## Which of the crystals of space group P-43m that contain selenium came closest to the wanted density

In this example we had 10 crystals of space group P-43m that contain selenium and wanted to find one with a density of 3.625 g/cm³, within 0.060 g/cm³. We calculated the density with rev-vdW-DF2 in CP2K 2026.2, one candidate at a time.

For every candidate, the mean atomic mass was known in advance. It is given in the table below.

| candidate | mean atomic mass (u) |
|---|---|
| Mg3ZnSe4 | 56.8 |
| Mg4Se3S | 45.8 |
| Mg3HgSe4 | 73.7 |
| Mg3PbSe4 | 74.5 |
| Hg4Se3S | 133.9 |
| Zn4Se3S | 66.3 |
| Mg3CdSe4 | 62.7 |
| Zn4SeS3 | 54.6 |
| MgZn3Se4 | 67.0 |
| Cd4Se3S | 89.8 |

Our choice was guided by earlier results for crystals of space group P-43m that contain selenium. In those, a higher mean atomic mass had mostly come with a higher density.

1. The first candidate was Cd4Se3S, and its density came out as 5.199 g/cm³.
2. The last value was too high, so we looked for a lower mean atomic mass. With 56.8 u, Mg3ZnSe4 fit, and it gave 3.591 g/cm³.

That was close enough, and we had found the crystal we were after.